Adjusting strain along [001] under uniaxial stress to set the density of WMoSe2S2 (Cm)

Target: density of WMoSe2S2 (Cm) equal to 7.817 g/cm³, tolerance 0.007 g/cm³. Variable: strain along [001] under uniaxial stress. Method: PET-OMAD-S+D3(BJ). Program: UPET. Runs are available only at the following settings: 0, +1.2, +2.4 and +3.6 %.

Starting at 0 %, the result is 7.914 g/cm³. As stretching a crystal usually lowers its density, a value that is too high indicates on which side to continue. The next run uses +2.4 % and yields 7.818 g/cm³. The search is terminated: the tolerance is satisfied after two runs.